# A search over thickness of a film with (100) faces for a chosen density of states near the Fermi level of IrO2 (rutile)

Calculations with PBE in GPAW 26.7.0 were used to determine at which thickness of a film with (100) faces the density of states near the Fermi level of IrO2 (rutile) came to 0.651 states/eV per atom, within 0.010 states/eV per atom. These calculations were based on structures that had earlier been relaxed with PBEsol. Only the settings 4.5, 9, 13.5 and 17.9 Å were available for the runs.

The first run, at 9 Å, gave 0.707 states/eV per atom. The value was too high. Since one run alone did not show which way to go, a second run followed at 4.5 Å, giving 0.923 states/eV per atom.

The change had been in the wrong direction, so 13.5 Å, on the opposite side, was tried next and gave 0.702 states/eV per atom. Continuing in the same direction as the last step, a run at 17.9 Å gave 0.653 states/eV per atom. Since this fell within the tolerance, the search stopped after four runs.

The complete sequence of runs is summarised in the table that follows.

| thickness (Å) | DOS within 0.2 eV of the Fermi level (states/eV per atom) |
|---|---|
| 9 | 0.707 |
| 4.5 | 0.923 |
| 13.5 | 0.702 |
| 17.9 | 0.653 |